Adjustment of strain along [11-20] under uniaxial stress to set the volume per atom of YAgGe (P-62m)

At which strain along [11-20] under uniaxial stress does the volume per atom of YAgGe (P-62m) come to 20.990 Å³, within 0.010 Å³? Runs with PBE in SIESTA 5.4.2 were made to find out. No runs were possible between or beyond the listed settings, which were -3, -2, -1 and 0 %.

The run at 0 % came first and gave 21.082 Å³. The result up to this point was too high, and stretching a crystal usually gives it more volume. The search therefore went on with -1 %, which gave 20.987 Å³. This was within the tolerance, and the search ended after two runs. By interpolation, 20.990 Å³ itself corresponded to about -0.97 %.